Ba2ZrTiO6 (Fm-3m): pressure required for a given band gap

This report covers a search for the pressure that gives Ba2ZrTiO6 (Fm-3m) a band gap of 2.387 eV within 0.010 eV, based on PBE calculations in VASP. Runs can only be made at the following settings: 0, 5, 10, 15 and 20 GPa.

A first run at 5 GPa gives a value of 2.346 eV. This is too low, and the direction is not yet known. A second run at 15 GPa gives 2.469 eV.

Fitting a straight line to the last two results puts the target near 8.3 GPa. A run at 10 GPa, the nearest available setting, yields 2.412 eV. Neither 5 GPa nor 10 GPa gives a result within tolerance, although the target of 2.387 eV lies between them and no setting exists in between. The better of the two is 10 GPa, at 2.412 eV. A linear estimate places the target at approximately 8.1 GPa.